This search targets a lattice parameter a of 4.44 Å, within 0.01 Å, for GaIn2Sb2As (P3m1), varying the pressure. All runs use RPBE in the unnamed plane-wave code. Calculations are available only at the following settings: 0, 1.5, 3, 4.5 and 6 GPa.

Run 1 is made at 0 GPa and gives 4.54 Å. It is known that pressure usually shortens the lattice parameters. As the value was too high, the search moved to 3 GPa, and the result was 4.44 Å. The result agrees with the target of 4.44 Å within the tolerance, so no further runs were made.